# Dependence of the lattice parameter a of CoSi2 (fluorite) on pressure

At which pressure does CoSi2 (fluorite) attain a lattice parameter a of 5.2818 Å, within 0.0050 Å? The question was addressed by a series of PBEsol calculations in Quantum ESPRESSO. Of all conceivable settings, runs are possible only at 0, 3, 6 and 12 GPa.

An initial calculation at 0 GPa resulted in 5.3110 Å. As the result is too high and pressure usually shortens the lattice parameters, the search was moved accordingly. With 3 GPa, 5.2847 Å was obtained. The target of 5.2818 Å is thereby met within the tolerance, and the search was stopped.